Finding the biaxial strain in the (100) plane that gives ZnCdO2 (P-4m2) a chosen in-plane stress

The biaxial strain in the (100) plane is varied for ZnCdO2 (P-4m2). The aim is an in-plane stress of 0.66 GPa, with a tolerance of 0.20 GPa. VASP computes each run with PBE. We can run the calculation at -1, -0.5, +0.5 and +1 %, and at no other setting.

We start at +1 %. The result is 1.61 GPa. The value so far is too high. We know that more stretching needs more tensile stress. The next setting is therefore -0.5 %. It gives -0.80 GPa. A straight line through the last two runs reaches the target at about +0.41 %. The nearest available setting is +0.5 %. It gives 0.80 GPa. The target of 0.66 GPa is met within the tolerance. The search stops here.